## Search over pressure for the target volume per atom of CuAg5As2S8 (C2)

At what pressure does the volume per atom of CuAg5As2S8 (C2) reach 20.66 Å³, within 0.03 Å³? Calculations with PBEsol in Quantum ESPRESSO 7.5 were used to find out. Bear in mind that we can only look at 0, 0.5, 1, 1.5 and 2 GPa, since those are the settings for which runs can be done here.

Starting from 0 GPa, the first result is 21.10 Å³. The value so far is too high. Since pressure lowers the volume per atom, the next setting to try is 1 GPa, which gives 20.80 Å³. A straight-line estimate through the last two runs lands at about 1.47 GPa. Since 1.5 GPa is the nearest available setting, that was run next, giving 20.66 Å³. The search is finished: the result lies within the tolerance, reached in three runs.